The lattice parameter a of FeSi (P2_13) was to be brought to 4.3680 Å, within 0.0020 Å, by choosing the share of Si replaced by P. Each run used MACE-MPA-0 in MACE. Runs were possible only at 0, 6.25, 12.5 and 25 %.

A first calculation at 6.25 % returned 4.4011 Å. One run above the target left the direction open, so the next was made at 25 %. It gave 4.3671 Å. This was close enough to 4.3680 Å to end the search. In total it took two runs. By interpolation, the exact target of 4.3680 Å lay at about 24.50 %.